Using BLYP in SIESTA, we looked for the strain along [0001] under uniaxial stress at which the minimum direct gap of Ga5InAsP5 (P3m1) equals 0.772 eV to within 0.010 eV. Before these calculations, all structures were relaxed with PBE. Runs are only possible at the following settings: -1, 0, +1 and +2 %.

A first run at 0 % comes out at 0.740 eV.

The value is too low, and one run cannot show which direction helps, so we add a run at -1 %, giving 0.809 eV.

We have to stop here without a match. The settings -1 % and 0 % sit next to each other, and their results bracket the target of 0.772 eV, but both miss it by more than the tolerance allows. The better one is 0 %, at 0.740 eV, and a straight line between them crosses the target near -0.5 %.